Setting biaxial strain in the (11-20) plane to reach a chosen band gap in AlPO4 (P3_121)

The band gap of AlPO4 (P3_121) is to be brought to 6.65 eV, within 0.01 eV, by adjusting the biaxial strain in the (11-20) plane. All runs use r2SCAN in VASP 6.6.1. Calculations are available only at the following settings: -2.4, -1.6, -0.8 and 0 %.

Starting at −0.8 %, the value obtained is 6.59 eV.

The value falls short of the target, and one run alone does not indicate the direction of change. A second run at −2.4 % yields 6.65 eV. The value is sufficiently close to the target of 6.65 eV, and the search is complete after two runs.